# Crystals that contain zirconium: search by formation energy

Target: a formation energy of -2.0175 eV/atom ± 0.0800 eV/atom, among 12 crystals that contain zirconium. Each formation energy is calculated individually with PBE in GPAW. Previous calculations provide the mean nearest-neighbour distance of every candidate, as listed below.

| candidate | mean nearest-neighbour distance (Å) |
|---|---|
| Zr3TiN2 (Amm2) | 2.190 |
| Zr2V3Zn (R-3m) | 2.716 |
| Zr5Nb (Pmmm) | 3.019 |
| Mg2ZrSnO6 (P4/mmm) | 2.177 |
| ZrTiGe2 (Pmn2_1) | 2.655 |
| Zr2Ni (I4/mcm) | 2.711 |
| ZrHf2C2N (I4mm) | 2.302 |
| ZrSn2Pb3O9 (Cmm2) | 2.143 |
| ZrHfO4 (Pban) | 2.070 |
| ZrZn3 (Cu3Au type) | 2.873 |
| ZrTiGe2 (P-6m2) | 2.652 |
| Zr2SN (P4/mmm) | 2.464 |

Among crystals that contain zirconium, a larger mean nearest-neighbour distance has mostly gone with a higher formation energy in earlier results. The search uses this to pick candidates.

We start with ZrTiGe2 (Pmn2_1). Its formation energy comes out as -0.6917 eV/atom. Too high. The next candidate, Mg2ZrSnO6, has a smaller mean nearest-neighbour distance of 2.177 Å and gives -1.9959 eV/atom. This crystal meets the target of -2.0175 eV/atom within tolerance, so the search stops.